This search looks among 12 films that contain copper for one with a work function of 4.375 eV, within 0.090 eV. Candidates are calculated one by one with PBE in GPAW 26.7.0.

Earlier calculations report the mean nearest-neighbour distance for all candidates. The values are collected in the following table.

\begin{tabular}{lrrr}
\hline
candidate & crystal structure & film & mean nearest-neighbour distance (Å) \\
\hline
Ga3CoCu(11-20) & P3m1 & 6.2 Å & 2.44 \\
NiCu5(100) & C2/m & 11.4 Å & 2.51 \\
AlCu(10-10) & R-3m & 5.6 Å & 2.51 \\
MgCu2SnSe4(100) & C2/m & 6.3 Å & 2.45 \\
Cu2Au3(001) & – & 10 Å, Cu at the surface & 2.70 \\
MgCuAs(001) & P4/nmm & 19.0 Å & 2.63 \\
BaCu(10-10) & P6\_3/mmc & 3.9 Å & 2.76 \\
AlCuTe2(11-20) & R-3m & 6.0 Å & 2.73 \\
CuPtSn2(010) & Pnnm & 10.7 Å & 2.68 \\
LaCu2Ge2(100) & I4/mmm & 8.5 Å & 2.59 \\
CuO(101) & P4\_2/mmc & 10.3 Å & 1.91 \\
CuAsS(010) & Pnma & 3.8 Å & 2.24 \\
\hline
\end{tabular}

For films that contain copper, earlier results link the mean nearest-neighbour distance and the work function. A larger mean nearest-neighbour distance mostly means a smaller work function. The choice of candidates follows this rule. First, CuO(101) is calculated. The result is 5.443 eV. The result is above the target. The next choice is CuAsS(010), with a larger mean nearest-neighbour distance of 2.24 Å. It gives 4.992 eV. By a linear estimate, the target needs a mean nearest-neighbour distance of about 2.69 Å. Among the remaining crystals, CuPtSn2(010) is closest at 2.68 Å. Its result is 4.370 eV. This is the crystal we were looking for. No more candidates are needed.